For Ga2CdS4 (I-4), we need the share of Ga replaced by Al at which its volume per atom comes to 23.63 Å³ within 0.01 Å³. We find it with SevenNet-0 runs in SevenNet 0.13.0. Runs can only be done at 0, 25, 50, 75 and 100 %.

At 50 %, the first result is 23.55 Å³.

Since the result falls short and a single run cannot show the direction, we probe 100 %. The result is 23.36 Å³.

The linear estimate from the last two runs is about 29 %. At 25 %, the nearest setting available, the result is 23.59 Å³.

Going further in the same direction, 0 % returns 23.64 Å³.

That is close enough to the target of 23.63 Å³, and the search stops here.

By interpolation, the setting for exactly 23.63 Å³ is about 5.0 %.